Search among crystals of four elements for a wanted effective electron mass

Calculations with PBEsol (Quantum ESPRESSO) were run on one candidate after the other to find which of 11 crystals of four elements has an effective electron mass of 0.6 mₑ, with a tolerance of 0.1 mₑ. Structural relaxation had been carried out separately with PBE, prior to the calculations reported here. Each candidate's minimum direct gap has been obtained in earlier calculations. The values are summarised in the following table.

```
candidate	structure	minimum direct gap (eV)
ZnPbTeSe	P3m1	1.36
Sc2GaInN4	P3m1	1.30
CsBa2AsCl2	P-6m2	0.98
KScTi2O6	Amm2	3.11
Na2MgC2O6	R-3	4.49
SrZrAl2O6	Imm2	3.45
BeCd2HgSe4	Pm	0.34
Sr2SnPbO6	I4/m	0.69
AlGaCu2O4	P2/m	1.26
BaHgPbSe3	P-6	1.05
MgCd3Se2S2	P3m1	0.85
```

Since, for crystals of four elements, a larger minimum direct gap has mostly been found together with a larger effective electron mass, this trend served as a guide for the choice.

The first candidate is Sr2SnPbO6, with a calculated effective electron mass of 0.3 mₑ. Below target. Next is CsBa2AsCl2, chosen for its larger minimum direct gap (0.98 eV), with the result 0.3 mₑ. Since the value falls short, a candidate with a larger minimum direct gap comes next. That is AlGaCu2O4 (1.26 eV), which gives 0.5 mₑ. For AlGaCu2O4, the value of 0.5 mₑ agrees with 0.6 mₑ within the tolerance.